# A crystal with a set formation energy, chosen from crystals of space group I-42m

The task is to find, among 13 crystals of space group I-42m, a crystal whose formation energy lies within 0.100 eV/atom of -2.620 eV/atom. Candidates are calculated one after the other with PBEsol in the unnamed code. The following table lists the volume per atom of each candidate, taken from earlier calculations.

```
candidate   volume per atom (Å³)
Mg2AlAgTe4                  31.6
Cd4Sn3Pb                    25.7
ZnAg2SnS4                   22.2
Ga2TlCuTe4                  31.9
Mo3P                        14.2
GaAgHg2Te4                  32.1
ZnGa2SiN4                   10.8
ZnCd3S4                     23.2
ScAl2InO6                    9.6
Mg2InCuS4                   21.6
KHf2BiO6                    13.4
SrCu2SiS4                   19.2
Mn2AlAgO4                   12.7
```

For crystals of space group I-42m, earlier results indicate that the volume per atom and the formation energy tend to rise together: a larger volume per atom mostly means a higher formation energy. The choice of candidates follows this.

The first result is that of Mo3P: -0.422 eV/atom. The result is too high. Turning to a smaller volume per atom, the next candidate is ScAl2InO6 (9.6 Å³), which gives -2.670 eV/atom. The search ends here, as this crystal is the one that was looked for.